**Finding the biaxial strain in the (100) plane at which BiSbTe2Se (C2/m) reaches a target mean nearest-neighbour distance**

To locate the biaxial strain in the (100) plane at which BiSbTe2Se (C2/m) attains a mean nearest-neighbour distance of 3.0258 Å within 0.0010 Å, we performed rev-vdW-DF2 calculations in Quantum ESPRESSO at several settings. Runs are available at -0.8, 0, +0.8 and +1.6 % and at no other setting.

At 0 %, the starting point of the search, the result is 3.0219 Å.

As the current result is too low and stretching a crystal usually moves its atoms apart, the search continues on the side this indicates, with +1.6 %. That run gives 3.0356 Å.

A linear estimate based on the two latest runs puts the target near +0.46 %. Running at +0.8 %, the nearest available setting, we obtain 3.0288 Å.

The target of 3.0258 Å is bracketed by the results for 0 % and +0.8 %, two neighbouring settings, but both remain outside the tolerance. Of the two, +0.8 % comes closest with 3.0288 Å. Linear interpolation suggests that the target would be met at about +0.45 %.